## The biaxial strain in the (001) plane at which Sn2TeSe (Amm2) reaches a target strain normal to the plane

At which biaxial strain in the (001) plane does the strain normal to the plane of Sn2TeSe (Amm2) reach −0.581 %, within 0.050 %? rev-vdW-DF2 calculations in VASP answer this. Only -3, -1.5, +1.5 and +3 % are available as settings for the runs.

We start at −1.5 % and obtain 0.237 %. The current result is too high. We use the fact that a crystal that is stretched in a plane usually gets thinner across it and choose +1.5 % as the next setting. This run gives −0.260 %. The linear estimate from the last two runs points to about +3.4 %. We run at +3 %, the closest available setting, and obtain −0.552 %. We accept this result, since it falls within the tolerance around the target −0.581 %. The search ends after three runs.